Tuning Sn3Te2Se (P-3m1) to a wanted uniaxial stress by varying the strain along [0001] under uniaxial stress

At what strain along [0001] under uniaxial stress does Sn3Te2Se (P-3m1) reach a uniaxial stress of −0.149 GPa, to within 0.030 GPa? Calculations with PET-OMAD-S in UPET 0.3.1 can settle this. Only the following settings are available for the runs: -1, -0.5, +0.5 and +1 %.

The run at +1 % is the starting point, and it yields 0.265 GPa.
At this point the result is too high. The physics helps here: more stretching needs more tensile stress. So −0.5 % is the sensible next step, and it returns −0.168 GPa.
The result is within the tolerance around the target, which ends the search after two runs.